At what strain along [001] under uniaxial stress does the density of ZrTiSiGe (Pmmm) come to 5.674 g/cm³ (within 0.005 g/cm³)? To find out, we ran PBE calculations in CP2K. The available settings are 0, +1, +2 and +3 %, and no others can be run.

Starting at 0 %, we get 5.738 g/cm³. We know that stretching a crystal usually lowers its density. With the current value too high, that points toward +2 %, which comes out at 5.675 g/cm³. With that, the result is inside the tolerance and no further runs are needed.